The question here is what strain along [001] under uniaxial stress brings the volume per atom of KZnF3 (cubic perovskite) to 13.97 Å³, within 0.01 Å³. Runs with PBE in the unnamed code are used to find it. Calculations exist at -2.4, -1.6, -0.8 and 0 %. Settings in between were not run.

The first setting tried is 0 %, and the result is 14.06 Å³.

At this point the value is too high. The search continues on the side given by the fact that stretching a crystal usually gives it more volume, which leads to -1.6 % and a result of 13.97 Å³. Since this falls within the tolerance, the search is complete.